Among 8 crystals that contain scandium, we want one with a transverse speed of sound of 3.80 km/s, accepting a deviation of up to 0.08 km/s. The candidates are run one by one with MACE-MPA-0 in MACE 0.3.16.

Earlier calculations already give the volume per atom for every candidate. These values are collected here.

```json
[
  {"candidate": "LaYSc2O6 (P-3m1)", "volume per atom (Å³)": 14.538},
  {"candidate": "Ba2ScNbO6 (Fm-3m)", "volume per atom (Å³)": 14.436},
  {"candidate": "Sc4PdPt3Sb4 (P-43m)", "volume per atom (Å³)": 21.588},
  {"candidate": "ScGaCu2O4 (R-3m)", "volume per atom (Å³)": 12.416},
  {"candidate": "MgSc4ZnO8 (F-43m)", "volume per atom (Å³)": 12.249},
  {"candidate": "LuSc2InN4 (P2/m)", "volume per atom (Å³)": 12.182},
  {"candidate": "ScCrAu2O4 (P-3m1)", "volume per atom (Å³)": 13.398},
  {"candidate": "ScAlO3 (R3m)", "volume per atom (Å³)": 10.610}
]
```

For crystals that contain scandium, previous results suggest that the volume per atom and the transverse speed of sound tend to move in opposite directions: a larger volume per atom mostly means a lower transverse speed of sound. The search makes use of this.

Our first calculation was for LaYSc2O6. Its transverse speed of sound is 3.61 km/s. The result is below the target, which points to a crystal with a smaller volume per atom. Next is Ba2ScNbO6 (14.436 Å³), giving 3.84 km/s. That matches the target of 3.80 km/s within the tolerance, and the search ends after two runs.